### Searching among crystals of space group P3 for a given minimum direct gap

Our search covers 10 crystals of space group P3. The target is a minimum direct gap of 1.105 eV with a tolerance of 0.200 eV. Each step is one calculation with r2SCAN in VASP 6.6.1. Earlier calculations give the mean nearest-neighbour distance of each candidate. The table below lists these values.

```
candidate,mean nearest-neighbour distance (Å)
Si3GeO8,1.62
Si3SnO8,1.64
RbKAl2Ge2O8,1.93
ZrSi2GeO8,1.65
HfTiSi2O8,1.66
ScGaIn4N6,2.06
HfSi2GeO8,1.65
GaIn4BN6,1.87
HfSi2PbO8,1.68
TiSi2GeO8,1.64
```

Among crystals of space group P3, a larger mean nearest-neighbour distance has mostly gone with a smaller minimum direct gap in earlier results. This helps us decide which candidate to try.

Our first calculation is for HfSi2GeO8. The minimum direct gap is 5.260 eV. That is too high, so next we pick a crystal with a larger mean nearest-neighbour distance: ScGaIn4N6, at 2.06 Å. It gives 1.206 eV. This crystal meets the target of 1.105 eV. The search took two runs.